What biaxial strain in its plane brings the minimum direct gap of Pt3SeS5 (single layer) to a target value

Which biaxial strain in its plane brings the minimum direct gap of Pt3SeS5 (single layer) to 2.491 eV, give or take 0.010 eV? The calculations below, done with HSE06@PBE in GPAW, settle it. For the structures themselves, a prior relaxation with PBEsol was used. The available runs are at 0, +0.75, +1.5 and +2.25 %, and computing at any other setting was not possible.

First try: +1.5 %, which gives 2.597 eV.

That is too high, and one run doesn't show which way to go, so the second run is at +2.25 %. It gives 2.485 eV.

That is within tolerance of the target, so the search stops here.

Exactly 2.491 eV would fall at about +2.210 %, interpolated between the runs.